To find the biaxial strain in the (0001) plane that brings the in-plane stress of Ta9Co2S6 (P-62m) to −3.096 GPa (within 0.300 GPa), I ran a series of PBE calculations in VASP. Keep in mind that I can only compute at -1.5, -0.75, +0.75 and +1.5 %.

I started at +1.5 % and got 2.802 GPa. The result so far is too high, and more stretching needs more tensile stress. That points to −0.75 %, and the run there gave −1.439 GPa. A straight line through the last two runs reaches the target at about −1.63 %. The nearest setting I can use is −1.5 %, which gives −3.037 GPa. That meets the target within the tolerance, after three runs.